# Adjustment of strain along [001] under uniaxial stress to set the uniaxial stress of B2PN (Cm)

Problem: find the strain along [001] under uniaxial stress at which the uniaxial stress of B2PN (Cm) reaches -4.7 GPa within 1.0 GPa. The uniaxial stress is calculated with PBE+D3(BJ) in VASP. The set of permitted settings is restricted to -2.4, -1.2, +1.2 and +2.4 %.

Starting at -2.4 %, the result is -9.5 GPa.

It is known that more stretching needs more tensile stress. With the present value too low, the next run uses -1.2 % and gives -4.7 GPa.

The tolerance is met, and no further runs are needed. The search took two runs.